### Selecting a crystal from crystals that contain sulfur by its volume per atom

The aim of this numerical experiment is to find, among 14 crystals that contain sulfur, one whose volume per atom is 23.139 Å³ within 0.500 Å³. The volume per atom is calculated with PBE in VASP, one candidate at a time. The following table lists the mean atomic mass of each candidate, which is already known.

```
candidate    structure  mean atomic mass (u)
CdBi2S4          I-42d                 94.09
NaLuS2            R-3m                 65.52
Pb2SeS            Imma                131.36
Zn2Cd3S5           R3m                 62.83
Cd3WS6           Fm-3m                 71.34
HgS        zinc blende                116.33
Pb4TeSeS2          R3m                137.44
Co2SeS          P2_1/m                 57.22
Cu2GeS3             Cc                 49.32
ZnS             P3_121                 48.72
La3AgGeS7         P6_3                 68.47
Zn3SeS2             Cm                 56.54
CaCoSO            Pmmm                 36.77
Zn4TeSeS2         P3m1                 66.53
```

Since earlier results for crystals that contain sulfur show a larger volume per atom mostly accompanying a higher mean atomic mass, this relation serves as a guide in the search.

The search starts with Co2SeS, whose volume per atom is calculated to be 16.487 Å³. This is too low, so the next candidate should have a higher mean atomic mass. We choose CdBi2S4, whose mean atomic mass is 94.09 u, and obtain 27.066 Å³. From the last two results on a straight line, the target lies at about 80.40 u in mean atomic mass. The run on Cd3WS6 (71.34 u) gives 23.966 Å³. The straight line through the last two results hits the target near 65.27 u in mean atomic mass. Of the crystals left, NaLuS2 is nearest, with 65.52 u. It comes out at 22.049 Å³. Because the last result is too low, we move to La3AgGeS7, whose mean atomic mass of 68.47 u is higher. The calculation yields 23.450 Å³. That agrees with the target of 23.139 Å³ closely enough, so this is the crystal in question, and the search stops.